Sought is the crystal among 17 crystals of space group Cm with an effective electron mass of 0.45 mₑ, within 0.03 mₑ. The effective electron mass is calculated one candidate at a time with PBEsol in VASP. The band gap of each candidate is known from earlier calculations and is listed below.

```
candidate     band gap (eV)
AlGa2In3P6            0.944
YAlGa2O6              2.952
HfGeSn2P4             0.351
Al4In2Sb3As3          0.315
Sc3Al2BN6             2.176
Ba3HfAl2O8            2.734
LaSc3Bi2O9            2.279
AlCdAgTe3             0.453
CdHgPbTe2Se           0.589
Y2Sc3InN6             0.609
Cs2NaLiH4O4           2.817
Cs3Bi7Se12            0.550
Si3PbC4               1.458
Al2GaInAs2P2          0.837
KPH2SeO3              3.862
HfSn3Se2S6            0.318
Al3GaSb3P             0.371
```

Among crystals of space group Cm, a larger band gap has mostly been found together with a larger effective electron mass in earlier calculations, and the search is guided accordingly.

Al3GaSb3P is calculated first, giving 0.09 mₑ. This is too low, so a crystal with a larger band gap is taken next: LaSc3Bi2O9, with 2.279 eV. It gives 0.92 mₑ. The linear estimate based on the last two results is a band gap of 1.199 eV. AlGa2In3P6, with 0.944 eV, is the closest candidate left, and 0.11 mₑ is obtained. A straight line through the last two results puts the target at a band gap of about 1.504 eV. Si3PbC4 comes nearest among those left (1.458 eV) and gives 0.46 mₑ. The search among the crystals ends here, since this one fulfils the condition.